At what biaxial strain in the (0001) plane does the density of ZrVN2 (P3m1) reach 6.93 g/cm³, within 0.01 g/cm³? Calculations with PBEsol in GPAW were used to find out. Calculations are available only at the following settings: -1, 0, +1 and +2 %.

At 0 %, the starting point, the result is 6.99 g/cm³. The value so far is too high. Since stretching a crystal usually lowers its density, the next setting to try is +2 %, which gives 6.86 g/cm³.

A straight line through the last two runs reaches the target at about +0.9 %. The nearest available setting is +1 %, which gives 6.93 g/cm³. That is close enough to the target of 6.93 g/cm³, and the search ends.

For reference, here are the runs from this entry in the order in which they were done.

```
strain (%)  density (g/cm³)
0                      6.99
2                      6.86
1                      6.93
```